The pressure at which the mean nearest-neighbour distance of Ca2SiO4 (I4/mmm) reaches 1.9114 Å, within 0.0030 Å, was sought by calculations at the PET-OMat-S+D3(BJ) level with UPET. The accessible settings are restricted to 0, 4, 8 and 16 GPa, and no runs are possible at any other value.

The first run, at 0 GPa, gave 1.9415 Å.

A value that is too high has been obtained up to this point. Since pressure usually brings the atoms closer together, the setting 8 GPa is selected next, and the result is 1.9131 Å.

The target of 1.9114 Å is thus met within the tolerance, and the search is ended after two runs.